# Search over biaxial strain in the (001) plane for a target density of Si3Ge (Pmn2_1)

For Si3Ge (Pmn2_1), the biaxial strain in the (001) plane is varied until the density comes to 3.05 g/cm³ within 0.01 g/cm³. Method: MACE-MPA-0, program: MACE. Runs are possible only at the following settings: -1.5, -0.75, 0, +0.75 and +1.5 %.

The search begins at 0 %, which gives 3.09 g/cm³.

Result so far: too high. It is known that stretching a crystal usually lowers its density. Accordingly, +0.75 % was run next and gave 3.07 g/cm³.

The last two runs, joined by a straight line, put the target near +1.50 %. At +1.5 %, the nearest available setting, 3.04 g/cm³ is obtained.

This is within the tolerance, and the search ends.